The aim is to find the share of S replaced by Se at which YTaS6 (Pm) has a lattice parameter b of 3.607 Å to within 0.009 Å. Each run is an r2SCAN+D3(BJ) calculation in VASP 6.6.1. No settings other than 0, 33.3, 50, 83.3 and 100 % can be run.

A first calculation at 50 % returns 3.623 Å. With the value too high and only one point so far, the next calculation is placed at 0 %, which yields 3.547 Å. A straight line through the last two runs reaches the target at about 39 %. The nearest available setting is 33.3 %, which gives 3.579 Å. No setting meets the target. Adjacent settings 33.3 % and 50 % give results on either side of 3.607 Å, neither within the tolerance. With 3.623 Å, 50 % is the closer of the two. A linear estimate between them places the target at about 44 %.